Selecting from single layers by effective electron mass

The question is which of 14 single layers has an effective electron mass of 0.57 mₑ, within 0.03 mₑ. The effective electron mass is calculated for one candidate at a time with LDA in GPAW. The crystal structures had been relaxed with PBEsol before these calculations.

Listed below is the band gap of every candidate, as obtained in earlier calculations.

| candidate | band gap (eV) |
|---|---|
| MoTe2 | 1.154 |
| AgBiAs2Se6 | 0.605 |
| GeSnSb4Se8 | 0.316 |
| As2S3 | 2.023 |
| Mo3Se2S4 | 1.721 |
| GeSnSb4Te8 | 0.518 |
| Sr3SO6 | 2.533 |
| GeSnSb4S8 | 0.466 |
| Mo2Te2SeS | 1.249 |
| Sn3SO6 | 2.180 |
| AgBiP2Se6 | 1.315 |
| PbO | 2.617 |
| AgBiSb2Se6 | 0.425 |
| As4Se3S3 | 1.712 |

The choice draws on earlier results for single layers: those with a larger band gap mostly show a larger effective electron mass. The search opens with Mo2Te2SeS, which gives 0.76 mₑ. This is too high, so a crystal with a smaller band gap is next: GeSnSb4Te8, with 0.518 eV. It gives 0.10 mₑ. According to a straight line through the last two points, a band gap of about 1.039 eV should meet the target. The closest remaining choice, MoTe2 at 1.154 eV, gives 0.58 mₑ. With this result, the crystal sought has been found.